The goal is to find the share of In replaced by Ga at which the density for Sc2AlInN4 (P2/m) comes to 5.04 g/cm³, within 0.02 g/cm³. I ran PET-OMat-S calculations in UPET 0.3.1 at several settings. Only 0, 33.3, 66.7 and 100 % are available as settings for the runs, so intermediate values can't be checked directly.

At 33.3 %, the first calculation comes out at 5.19 g/cm³. The value is above the target, but a single run doesn't show the direction. A second run at 100 % gives 4.88 g/cm³. A straight line through the last two runs hits the target at about 66 %. The nearest setting available is 66.7 %, which gives 5.04 g/cm³. Good enough, as it's inside the tolerance, and the search ends there.